A search among crystals that contain barium for a given shear modulus

Which of 10 crystals that contain barium has a shear modulus of 13 GPa, within 3 GPa? To find out, we calculate the shear modulus of one candidate after another with PET-OMat-S in UPET. The table below gives the mean nearest-neighbour distance of the candidates, as obtained in earlier calculations.

| candidate | structure | mean nearest-neighbour distance (Å) |
|---|---|---|
| Ba2VRuO6 | P4/mmm | 2.151 |
| BaTiH2Se2 | Pmm2 | 2.265 |
| Ba2CuAuAs2 | P-6m2 | 2.886 |
| KBaV2O6 | Fm-3m | 2.125 |
| BaYSiH | P-6m2 | 2.626 |
| BaSrIn4Bi4 | P-3m1 | 3.062 |
| Ba2TaInO6 | P4/mmm | 2.204 |
| KBa2PCl2 | P-6m2 | 3.216 |
| Ba2Ca3As2O2 | I4/mmm | 2.721 |
| Ba3CaMn4O12 | P-3m1 | 2.116 |

Since earlier results for crystals that contain barium show that a larger mean nearest-neighbour distance mostly goes with a lower shear modulus, the mean nearest-neighbour distance serves as a guide in this search.

A first calculation, for Ba2VRuO6, yields 88 GPa. That is above the target, so we choose KBa2PCl2, whose mean nearest-neighbour distance of 3.216 Å is larger. It gives 12 GPa. This crystal is the one sought, and the search ends with two runs in total.